## The pressure at which NbMoN2 (P-6m2) attains a given density

For NbMoN2 (P-6m2), the aim is a density of 9.30 g/cm³, within 0.02 g/cm³, by adjusting the pressure. Each run is calculated with PBEsol in VASP 6.6.1. Runs could be performed at 0, 5, 10, 15 and 20 GPa and at no other settings.

A first calculation at 0 GPa gives 8.84 g/cm³. Since pressure raises the density and the present value is too low, 10 GPa is the natural next setting. It yields 9.09 g/cm³. A straight line through the last two runs reaches the target at about 18.4 GPa. The nearest available setting, 20 GPa, gives 9.31 g/cm³. This is close enough to the target, and three runs suffice.